To find a minimum direct gap of 2.007 eV, within 0.200 eV, among 15 crystals of space group R3, we calculate the minimum direct gap of single candidates in turn, with HSE06 in the unnamed plane-wave code. The atomic positions and cell shapes come from an earlier relaxation with PBE.

Each candidate's mean atomic mass is already available. The table below collects these values.

| candidate | mean atomic mass (u) |
|---|---|
| MgZnSiGeO6 | 29 |
| Al2GaInO6 | 33 |
| Ti2AlCuO6 | 28 |
| Ru4SiGe3 | 81 |
| MgZnSn2O6 | 42 |
| Na2Nb2Se3O3 | 52 |
| Na2Nb2S3O3 | 38 |
| AlGa5As6 | 69 |
| Na2Ta2S3O3 | 55 |
| Al3GaO6 | 25 |
| ScGaIn2O6 | 44 |
| YGaIn2O6 | 48 |
| AlGaIn2O6 | 42 |
| ScAl2BiO6 | 40 |
| TiMn2SnO6 | 37 |

For crystals of space group R3, earlier results suggest that mean atomic mass and minimum direct gap mostly move in opposite directions. A candidate with a higher mean atomic mass is therefore likely to have a smaller minimum direct gap, and we choose accordingly. The search opens with YGaIn2O6. Its minimum direct gap is 3.671 eV. The result is above the target. We therefore try AlGa5As6, with a higher mean atomic mass of 69 u, and obtain 1.140 eV. The value lies below the target. Moving to a lower mean atomic mass, we calculate Na2Ta2S3O3, whose mean atomic mass is 55 u, and get 2.126 eV. This is the crystal we were looking for, and the search ends here after three runs.